The question is which share of Ga replaced by Al brings the volume per atom of Ga2TeSeS (Cc) to 28.62 Å³, within 0.01 Å³. Calculations with SevenNet-0 in SevenNet 0.13.0 answer it. The available settings are 0, 25, 50, 75 and 100 %. No others can be run.

The first run, at 75 %, gives 28.48 Å³.

That is too low. The direction is not yet clear, so a second run follows at 25 %. It gives 28.66 Å³.

The target is bracketed by 25 % and 75 %. The setting 50 % sits between them and gives 28.63 Å³.

This meets the target of 28.62 Å³ within the tolerance. The search stops after three runs.

Exactly 28.62 Å³ corresponds to about 51.7 %, by interpolation between runs.